Search over pressure for a prescribed lattice parameter a of Ru (hcp)

This search determines the pressure that brings the lattice parameter a of Ru (hcp) to 2.692 Å, within 0.001 Å. Calculations use EAM and are performed in LAMMPS. Runs are available only at the following settings: 0, 4, 8 and 16 GPa.

The first run is made at 0 GPa and gives 2.705 Å. Because pressure usually shortens the lattice parameters, and the value obtained so far is too high, the search moves to 4 GPa. This run gives 2.697 Å.

The last two results, joined by a straight line, put the target near 6.5 GPa. The run is made at 8 GPa, the closest available setting, and gives 2.692 Å. The result agrees with the target of 2.692 Å within the tolerance. The search is complete after three runs.